Goal for Al4Cu3Pt (P4/mmm): find the biaxial strain in the (001) plane that gives a volume per atom of 13.8 Å³, to within 0.1 Å³. Runs are done in UPET at the PET-MAD-S 1.6 level. We can set up runs at -1.5, 0, +1.5 and +3 % and at no other setting.

Starting at 0 %, the calculation gives 13.4 Å³.

So far the value is too low. Known from physics: stretching a crystal usually gives it more volume. Next run uses +3 % and gives 13.8 Å³. Target reached, and the search ends after two runs.